Search among 12 crystals of space group C222 that contain germanium for a bulk modulus of 116.54 GPa, within 4.00 GPa. Each candidate is calculated separately with SevenNet-l3i5, using SevenNet.

Previous calculations provide the formation energy of all candidates. They are collected in the following table.

```
candidate,formation energy (eV/atom)
Hf2SiGeO8,-2.6784
Zr2GeO6,-2.6139
Ti3Si4Ge2,-0.5269
NbSi4Ge6Sn,0.2166
ZrHfGe2O8,-2.4144
TiTa2Si4Ge2,-0.4275
Ta3Si2Ge4,-0.2955
AuHgGe8,0.1884
Ti2NbVGe8,-0.3444
HfSi4Ge6Sn,0.1192
TiCr2Ge6,-0.1270
HfTa2Ge6,-0.3138
```

Among crystals of space group C222 that contain germanium, a higher formation energy has mostly gone with a lower bulk modulus in earlier results. The search uses this as a guide.

First candidate: Ti3Si4Ge2, with 139.08 GPa. To lower the result, HfSi4Ge6Sn is taken next, with a higher formation energy of 0.1192 eV/atom. It gives 71.18 GPa. A line through the last two points meets the target at a formation energy of about −0.3124 eV/atom. HfTa2Ge6, with −0.3138 eV/atom, lies closest and yields 130.83 GPa. Linear estimate: formation energy about −0.2101 eV/atom. Nearest remaining candidate: TiCr2Ge6, −0.1270 eV/atom. Result: 119.18 GPa. The result is within the tolerance, so this is the crystal that was looked for.